## Finding the share of Mo replaced by W that gives MoS2 (single layer) a target ionisation energy

The aim is to find the share of Mo replaced by W at which MoS2 (single layer) has an ionisation energy of 6.250 eV, to within 0.010 eV. Calculations use HSE06 in VASP 6.6.1. Before these calculations, all structures had been relaxed with PBEsol. The available settings are 0, 25, 50, 75 and 100 %. No other settings can be run.

At 0 %, the first run gives 6.313 eV. The search started at an end of the range. That result is too high. The remaining settings all lie on one side. We run 25 % next and obtain 6.252 eV. This lies within the tolerance. The search stops here, after two runs.